**Finding the pressure at which Sc4AlN5 (I4/mmm) reaches a target volume per atom**

At which pressure does the volume per atom of Sc4AlN5 (I4/mmm) reach 10.68 Å³, within 0.03 Å³? We answer this with CHGNet 0.3.0 calculations in the chgnet package. Only a fixed set of settings can be used. These are 0, 2.5, 5, 7.5 and 10 GPa.

We start at 0 GPa. The result is 10.99 Å³.
From physics we know that pressure lowers the volume per atom. The current value is too high, so we move to 2.5 GPa. The result is 10.82 Å³.
By a straight line through the last two runs, the target lies near 4.6 GPa. The nearest setting is 5 GPa. It yields 10.70 Å³.
This is close enough to 10.68 Å³. The search ends after three runs.